The task is to find the biaxial strain in the (001) plane at which the mean nearest-neighbour distance of BaZrO3 (cubic perovskite) reaches 2.2663 Å, within 0.0020 Å. We answer this with PBEsol calculations in CP2K. You can pick from -2.25, -1.5, -0.75 and 0 %, and no other settings are possible for the runs.

The first setting is 0 %, which gives 2.2788 Å. It helps to remember that stretching a crystal usually moves its atoms apart. Our value is too high, so −1.5 % is the next setting on the right side, and it gives 2.2544 Å.

Fitting a straight line to the last two points gives about −0.77 %. The closest setting we can use is −0.75 %, with a result of 2.2666 Å. This value is close enough to the target, and we stop after three runs.